## Tuning the band gap of PbSeO3 (single layer) by biaxial strain in its plane

At which biaxial strain in its plane does the band gap of PbSeO3 (single layer) come to 3.64 eV, within 0.01 eV? We answer this with calculations using PBEsol in VASP. We restrict the calculations to the settings -0.75, 0, +0.75 and +1.5 %, since the setup admits no others.

Starting at 0 %, we find 3.72 eV. We are above the target and do not yet know the direction, so we probe +0.75 %. The result is 3.68 eV. Drawing a straight line through the last two results, we expect the target at about +1.50 %. The run at +1.5 %, the nearest setting, yields 3.64 eV. At +1.5 % the value is 3.64 eV, close enough to 3.64 eV. The search takes three runs.